### Search over biaxial strain in the (0001) plane for a wanted mean nearest-neighbour distance of Ba2TaBiO6 (R-3)

This search looked for the biaxial strain in the (0001) plane that brought the mean nearest-neighbour distance of Ba2TaBiO6 (R-3) to 2.2230 Å, with a tolerance of 0.0020 Å, using MACE-MPA-0 in MACE 0.3.16. The set of settings at which runs could be made was restricted to -2, -1, 0, +1 and +2 %.

The search began at 0 %, which gave 2.2023 Å.

At this point the result was too low. It is known that stretching a crystal usually moves its atoms apart. The search therefore moved to +1 %, which gave 2.2127 Å.

A straight line through the last two runs reached the target at about +2.0 %. The nearest setting available was +2 %, which gave 2.2239 Å.

The tolerance was met at this point, and the search ended.